# Finding the pressure that gives HfTiPb2O6 (P4mm) a chosen mean nearest-neighbour distance

For HfTiPb2O6 (P4mm) I look for the pressure at which the mean nearest-neighbour distance comes to 2.0635 Å, within 0.0010 Å, using PW91 calculations in SIESTA. For this question I work with the settings 0, 5, 10, 15 and 20 GPa only, because those are the ones at which a run can be done.

The first run, at 0 GPa, gives 2.0920 Å. The value so far is too high. Since pressure usually brings the atoms closer together, I move to 5 GPa, which gives 2.0897 Å.

The value moved towards the target without reaching it, so I go further, to 10 GPa. It gives 2.0828 Å. The linear estimate from the last two runs is about 24.0 GPa. The nearest setting I can use is 20 GPa, and there I obtain 2.0636 Å. This is near enough to 2.0635 Å, and the search is finished.

The table below lists all the runs I have just described, in the order in which I made them.

| pressure (GPa) | mean nearest-neighbour distance (Å) |
|---|---|
| 0 | 2.0920 |
| 5 | 2.0897 |
| 10 | 2.0828 |
| 20 | 2.0636 |